The question is which of 9 crystals of three elements has a volume per atom of 23.41 Å³, within 0.20 Å³. I calculated candidates one at a time using vdW-DF3-opt1 in Quantum ESPRESSO. I had the mean atomic mass for every candidate beforehand. Here it is:

<table>
<tr><th>candidate</th><th>structure</th><th>mean atomic mass (u)</th></tr>
<tr><td>AgGaS2</td><td>P3m1</td><td>60.43</td></tr>
<tr><td>AgPN2</td><td>I-42d</td><td>41.71</td></tr>
<tr><td>ZrSeS</td><td>P2/m</td><td>67.42</td></tr>
<tr><td>SrCu2O3</td><td>Cmmm</td><td>43.78</td></tr>
<tr><td>ZnCu3S4</td><td>P-43m</td><td>48.03</td></tr>
<tr><td>B3P2N</td><td>Cmcm</td><td>18.06</td></tr>
<tr><td>TaNb2Ge6</td><td>C222</td><td>89.17</td></tr>
<tr><td>Cu4SeO</td><td>P-43m</td><td>58.19</td></tr>
<tr><td>Al2InNi3</td><td>P-3m1</td><td>57.48</td></tr>
</table>

For crystals of three elements, earlier results point to a pattern: a higher mean atomic mass usually comes with a larger volume per atom. That is what I went by here. For SrCu2O3, the first one I calculated, the volume per atom is 13.01 Å³. To bring the value up I chose ZrSeS, with a higher mean atomic mass (67.42 u). It gives 23.46 Å³. This crystal is the match, and the search is finished after two runs.